This search looks for the share of Pb replaced by Sr at which the lattice parameter a of PbF2 (fluorite) comes to 5.7623 Å, within 0.0060 Å, using PBEsol in GPAW. The available runs cover 0, 25, 50, 75 and 100 % and no other settings.

The first run, at 25 %, gives 5.8586 Å.

The value lies above the target. A single run gives no direction, so we try 75 % next and obtain 5.7957 Å.

The direction is right, the step too small. A run further on, at 100 %, yields 5.7641 Å.

This value falls within the tolerance, and the search concludes.